This search finds the thickness of a hydrogen-capped film with (110) faces that brings the minimum direct gap of SiC (zinc blende) to 4.17 eV, with a tolerance of 0.06 eV. All runs were done with GLLB-SC in GPAW 26.7.0. Keep in mind that the geometries come from an earlier relaxation with r2SCAN. Keep in mind that the calculations are available at 4.6, 6.2, 7.7 and 9.2 Å and at no other settings.

The first run, at 4.6 Å, gives 4.71 eV. Starting from an extreme setting, the first result was too high. Settings on that side are exhausted by definition, so we move inward to 7.7 Å. The result there is 3.68 eV.

The target lies between the results at 4.6 Å and 7.7 Å, so the next run is at 6.2 Å, between the two. It gives 4.14 eV. That result is close enough to the target, and the search ends.